**A search among crystals that contain hafnium for a given formation energy**

A formation energy of −3.03 eV/atom, within 0.10 eV/atom, is sought among 16 crystals that contain hafnium, calculating the candidates one by one with revPBE in SIESTA 5.4.2.

The table below lists the mean nearest-neighbour distance of every candidate, taken from earlier calculations.

```
candidate,mean nearest-neighbour distance (Å)
Hf3N4 (Fd-3m),2.129
HfTi2O6 (C2),1.841
Zr3HfTi4Si8 (Pmm2),2.671
HfSnPb2O6 (Fm-3m),2.259
HfN (wurtzite),2.136
Sr2HfTiO6 (P4/mmm),2.163
HfWO4 (Cmmm),2.054
ZrHfRuN3 (P2_1/m),2.190
HfGeO4 (F-43m),1.804
Sr3Hf2O7 (I4/mmm),2.218
HfSiO4 (Cmmm),1.874
ZrHfTaN3 (P2_1/m),2.238
ZrHfN2 (P4/mmm),2.297
Hf2SN2 (Immm),2.246
ZrHfN2 (P3m1),2.294
HfSiGe (F222),2.705
```

Since earlier results for crystals that contain hafnium mostly pair a larger mean nearest-neighbour distance with a higher formation energy, the search is steered accordingly.

For ZrHfRuN3, the first candidate, the formation energy comes out as −1.09 eV/atom. Since the result is too high, HfTi2O6 is taken next, with its smaller mean nearest-neighbour distance of 1.841 Å. It gives −3.06 eV/atom. The result meets the target of −3.03 eV/atom within the tolerance, so this is the crystal sought.